The question is at which biaxial strain in the (10-10) plane the maximum zone-centre phonon frequency without LO shift of Mg (hcp) reaches 265.9 cm⁻¹, within 2.0 cm⁻¹, and PBE+D3(BJ) calculations in VASP are used to find it. The choice is restricted to -1.5, 0, +1.5 and +3 %, since those are the only settings at which runs can be made.

The search begins at 0 %, which gives 280.0 cm⁻¹. That is too high, and since a single run does not show which way to go, a second run was made at -1.5 %, giving 294.9 cm⁻¹. Drawing a straight line through the two most recent points puts the target near +1.4 %, so the next run is at +1.5 %, the closest setting available, and it yields 266.6 cm⁻¹. That falls within the tolerance, so no further runs are needed.